Among 13 crystals of space group P-6m2 that contain arsenic, one with a density of 4.982 g/cm³ (within 0.080 g/cm³) is sought. Candidates are calculated one after the other with r2SCAN in VASP.

The following table lists the mean atomic mass of the candidates, which is known beforehand.

| candidate | mean atomic mass (u) |
|---|---|
| Y4As2S3 | 66.8 |
| Cd2AsCl | 83.8 |
| Al2SbAs | 62.7 |
| V4AsC2Cl | 42.3 |
| In2SbAs | 106.6 |
| Cd3BiAs2P | 103.9 |
| Y4As2Te3 | 98.7 |
| Zn3TlAs2P | 83.0 |
| Y4As2Se3 | 82.5 |
| Y4As2O3 | 61.5 |
| Ba2Cu2AsP | 84.6 |
| Mg2Cu2AsP | 46.9 |
| RbCa4AsO3 | 41.0 |

Previous results on crystals of space group P-6m2 that contain arsenic were used as a guide. For these, a higher mean atomic mass has mostly been accompanied by a higher density.

1. The first candidate is Y4As2S3, for which a density of 4.337 g/cm³ is obtained.
2. As the result is below the target, Y4As2Se3 was chosen next for its higher mean atomic mass (82.5 u). This gives 4.925 g/cm³.

The result lies within tolerance, so this is the crystal being searched for.